Adjustment of the volume per atom of HfSn3O8 (P-4m2) through the pressure

The pressure at which the volume per atom of HfSn3O8 (P-4m2) reaches 10.7 Å³, within 0.1 Å³, is determined from calculations with PET-OMat-S in UPET. Runs can be carried out at 0, 4, 8 and 16 GPa and at no other settings.

A first run at 0 GPa gives 11.8 Å³. Because pressure lowers the volume per atom, and the current value is too high, the search was moved to 8 GPa. There, 11.2 Å³ was obtained.

A straight line through the last two results reaches the target at about 14.7 GPa. The nearest available setting, 16 GPa, gives 10.8 Å³. The search ends at 16 GPa, which gives 10.8 Å³ and thus meets the target after three runs.